Among 9 crystals of space group P4/mmm, the one with a maximum zone-centre phonon frequency without LO shift of 127.64 cm⁻¹, within 20.00 cm⁻¹, is sought. The maximum zone-centre phonon frequency without LO shift is calculated for one candidate at a time, with PBEsol in the unnamed code. The mean atomic mass of each candidate is available beforehand. It is shown here.

\begin{tabular}{lr}
\hline
candidate & mean atomic mass (u) \\
\hline
RbKPb2I6 & 130.04 \\
Hf3TaC4 & 95.56 \\
Ti2InW & 98.60 \\
Fe6AuPt & 90.89 \\
Al7Pb & 49.51 \\
TiAl2Pt & 74.23 \\
Ni2Cu2N & 51.70 \\
La2AlBiO6 & 60.98 \\
KLaSn2O6 & 51.14 \\
\hline
\end{tabular}

Earlier results for crystals of space group P4/mmm show that those with a higher mean atomic mass mostly have a lower maximum zone-centre phonon frequency without LO shift. This is used to guide the choice.

1. The first candidate is KLaSn2O6. Its maximum zone-centre phonon frequency without LO shift comes out as 732.21 cm⁻¹.
2. The result is too high. A higher mean atomic mass is therefore sought. RbKPb2I6 is chosen (130.04 u), and it gives 120.71 cm⁻¹.

This is the crystal that was looked for, and the search ends.